Finding the biaxial strain in the (001) plane at which GaInSbP (Pm) reaches a target strain normal to the plane

This section seeks the biaxial strain in the (001) plane that brings the strain normal to the plane of GaInSbP (Pm) to -1.42 %, within 0.10 %. The calculations are done with SevenNet-0 in SevenNet. Only the settings -1.5, -0.75, +0.75 and +1.5 % were available for the runs.

The first run, at -0.75 %, gives 0.73 %. It is known that a crystal that is stretched in a plane usually gets thinner across it. With the present value too high, the next run therefore uses +1.5 %, which yields -1.37 %. Since this result is close enough to the target of -1.42 %, the search ends.